Here we search for one setting. What biaxial strain in the (110) plane brings the minimum direct gap of SrTiO3 (cubic perovskite) to 2.530 eV? We accept any result within 0.010 eV. The runs use VASP with MS2. The answer must come from the settings we can actually run. Those are 0, +0.8, +1.6 and +2.4 %, and only those.

The first run is at 0 %. It gives 2.611 eV. The first run sat at the edge of the available settings. Its result was too high, so every remaining candidate lies on one side. We try +0.8 % and get 2.532 eV. This is close enough to the target of 2.530 eV. We stop here.